# VInSnC (P3m1): matching a target lattice parameter a through the pressure

The task was to find the pressure that brought the lattice parameter a of VInSnC (P3m1) to 3.430 Å, within 0.004 Å. Each run was a PBEsol calculation done in SIESTA. We could only run calculations at 0, 0.5, 1, 1.5 and 2 GPa, so we limited the search to these settings.

We began with a run at 0 GPa, which gave 3.441 Å.

We were too high at this stage. Since pressure usually shortens the lattice parameters, we moved to 0.5 GPa, on the side that should correct this. That run gave 3.423 Å.

Neither 0 GPa nor 0.5 GPa gave a result within the tolerance, although the target of 3.430 Å fell between them, and no setting lay between these two. The best we could do was 0.5 GPa, at 3.423 Å. Drawing a straight line between the two results, we estimated that the target would be reached at about 0.31 GPa.